## The biaxial strain in the (001) plane at which CsHgF3 (cubic perovskite) has the wanted minimum direct gap

Goal: find the biaxial strain in the (001) plane at which CsHgF3 (cubic perovskite) has a minimum direct gap of 5.094 eV (±0.010 eV). All runs used HSE06@PBE in GPAW 26.7.0. Relaxation was done separately, with PBEsol. Runs are only available at -1.2, 0, +1.2 and +2.4 %.

Starting at 0 %: 5.045 eV.
That falls short, and the direction isn't clear from one run. At -1.2 % I get 5.096 eV.
That meets the target of 5.094 eV within the tolerance, so no further runs are needed.